### Selection by band gap among crystals of space group Amm2

Calculations with r2SCAN+rVV10 in VASP are used to identify, among 9 crystals of space group Amm2, a crystal with a band gap of 2.615 eV, within 0.100 eV. Candidates are taken one at a time. The crystal structures were relaxed beforehand with PBE, a different method from the one used for these values. The candidates and their known mean atomic mass are listed below.

| candidate | mean atomic mass (u) |
|---|---|
| KSn2BiO6 | 58.1 |
| SrZrGaSb | 92.6 |
| Co5Ir | 81.1 |
| K4Ag2BiSb | 87.9 |
| HfTiPb2O6 | 73.7 |
| Na2TaNbO6 | 41.6 |
| WMoO6 | 47.0 |
| Sr2HfPbO6 | 65.7 |
| Zn3TlPt3Sn | 138.1 |

Earlier results for crystals of space group Amm2 show that a higher mean atomic mass mostly goes with a smaller band gap. This tendency guided the choice of candidates.

For the first candidate, SrZrGaSb, the band gap comes out as 0.000 eV. To raise the result, a candidate with a lower mean atomic mass is selected: Na2TaNbO6 (41.6 u), giving 2.681 eV. This crystal is therefore the one sought.